We ask at which biaxial strain in the (0001) plane the Fermi velocity of Y2C (R-3m) reaches 1.937 ×10⁵ m/s, within 0.030 ×10⁵ m/s, and answer this with r2SCAN calculations in the unnamed plane-wave code. Runs are available at 0, +1.5, +3 and +4.5 % and at no other settings.

The first run, at 0 %, gives 2.338 ×10⁵ m/s. Because the first run was already at a limit of the range and came out too high, the remaining choices all fall on one side. +3 % was next in line and produced 1.955 ×10⁵ m/s. This is close enough to 1.937 ×10⁵ m/s to satisfy the tolerance, and the search stops at this point.